Tuning the transverse strain of SiCO4 (I4_1md) through the strain along [110] under uniaxial stress

I wanted to find the strain along [110] under uniaxial stress at which SiCO4 (I4_1md) has a transverse strain of -0.9 % (tolerance 0.1 %), so I ran UPET 0.3.1 with PET-OMat-S at several settings. Runs are possible only at -2.4, -1.2, +1.2 and +2.4 %.

At +1.2 %, the first result was -0.5 %.

The last result was too high, and since a crystal that is stretched in one direction usually shrinks across it, +2.4 % was the sensible next setting. That run gave -0.9 %.

This is close enough to -0.9 %, and the search ended with that run.